The question is which pressure gives LiAlSi (half-Heusler) a mean nearest-neighbour distance of 2.51 Å, allowing a deviation of 0.01 Å. I answer it with VASP, at the r2SCAN level. The available settings are limited to 0, 2.5, 5, 7.5 and 10 GPa. No other settings can be run.

Beginning with 0 GPa, I get 2.56 Å. So far the result is too high. It is known that pressure usually brings the atoms closer together. This points me to 2.5 GPa, and that run gives 2.53 Å. The linear estimate through the last two points is 4.2 GPa. Taking the nearest available setting, 5 GPa, I obtain 2.50 Å. This meets the target of 2.51 Å within the tolerance, so no further run is needed.

Below, in order of execution, are all the runs covered in this entry.

\begin{tabular}{lr}
\hline
pressure (GPa) & mean nearest-neighbour distance (Å) \\
\hline
0 & 2.56 \\
2.5 & 2.53 \\
5 & 2.50 \\
\hline
\end{tabular}